### Finding the biaxial strain in the (001) plane that sets the mean nearest-neighbour distance of HfGeO4 (I4_1/a)

The aim is to find the biaxial strain in the (001) plane at which HfGeO4 (I4_1/a) has a mean nearest-neighbour distance of 1.850 Å within 0.002 Å, using PBEsol calculations in Quantum ESPRESSO. Runs are available only at -1.2, 0, +1.2 and +2.4 %.

At 0 %, the starting point, the result is 1.838 Å. Because stretching a crystal usually moves its atoms apart, a value that is too low calls for a move toward +2.4 %. That run gives 1.861 Å.

A straight line through the last two runs reaches the target at about +1.3 %. The nearest available setting, +1.2 %, gives 1.849 Å. This meets the target of 1.850 Å within the allowed deviation. No further runs are needed.